GeSeS (Pc): determination of the share of Ge replaced by Sn required for a specified density

We require the share of Ge replaced by Sn that brings the density of GeSeS (Pc) to 3.99 g/cm³ (tolerance 0.02 g/cm³). Runs were made with VASP at the r2SCAN+D3(BJ) level. For this study, calculations are possible at 0, 25, 50, 75 and 100 % and at no other setting.

The initial run was made at 50 % and gave 4.12 g/cm³. Too high, and the direction is not yet known, so a second point was taken at 25 %, giving 3.98 g/cm³. The result is within tolerance of the target of 3.99 g/cm³, and the search closes here. Interpolated between runs, the setting for exactly 3.99 g/cm³ is approximately 26.8 %.